Matching a wanted volume per atom for Ni2CuSn (Heusler) by adjusting the strain along [111] under uniaxial stress

The task is to find the strain along [111] under uniaxial stress that puts the volume per atom of Ni2CuSn (Heusler) at 13.024 Å³, with a tolerance of 0.020 Å³. We calculate with PET-MAD-S 1.6, using UPET. The available settings are -2.4, -1.2, 0, +1.2 and +2.4 %. There are no runs at any other setting.

Starting point: 0 %, which gives 12.952 Å³. The value so far is too low. Since stretching a crystal usually gives it more volume, the next setting to try is +2.4 %, on the side that this points to. It gives 13.111 Å³. Draw a straight line through the last two points: it hits the target near +1.1 %. We take +1.2 %, the closest setting, and get 13.033 Å³. This lies within the tolerance of the target, and the search is done.